At which biaxial strain in the (001) plane does the mean nearest-neighbour distance of TaNbAl6 (C2/m) come to 2.7229 Å, within 0.0010 Å? Calculations with PBEsol in VASP answer this. Runs are available only at the following settings: 0, +1.2, +2.4 and +3.6 %.

Starting at +1.2 %, the calculation gives 2.7138 Å. At this point the value is too low. We know that stretching a crystal usually moves its atoms apart. Following that, the next choice is +3.6 %, and the result is 2.7326 Å. From a straight line through the two latest results, the target should be reached at roughly +2.4 %. At +2.4 %, the nearest setting available, the result is 2.7231 Å. That falls within the tolerance, which completes the search in three runs.